At which strain along [010] under uniaxial stress does the band gap of ZrPtS4 (P2/m) reach 0.498 eV, within 0.006 eV? To answer this, we ran PBE+D3(BJ) calculations in GPAW. We only have calculations at -2, -1, 0, +1 and +2 %, so those are the settings to choose from.

The search begins at 0 %, with a result of 0.566 eV. That is too high, and one run doesn't show which way to go, so a second run follows at +2 %. It gives 0.494 eV. That counts as a match for the target, and the search ends here after two runs. For exactly 0.498 eV, interpolation between the runs suggests about +1.89 %.